PBE calculations in VASP are used to find the share of Mg replaced by Cd at which the band gap of MgZnO2 (Pm) equals 0.23 eV to within 0.10 eV. Runs are available at 0, 33.3, 66.7 and 100 % and at no other settings.

The search opens with a run at 100 %, which gives 0.00 eV. With the starting setting at the edge of what is available and its result below the target, the search can only proceed in one direction. It moves to 66.7 %, where the calculation returns 0.28 eV. With this result inside the tolerance, we stop after two runs. An interpolation between the runs suggests that the value would be exactly 0.23 eV at about 72.6 %.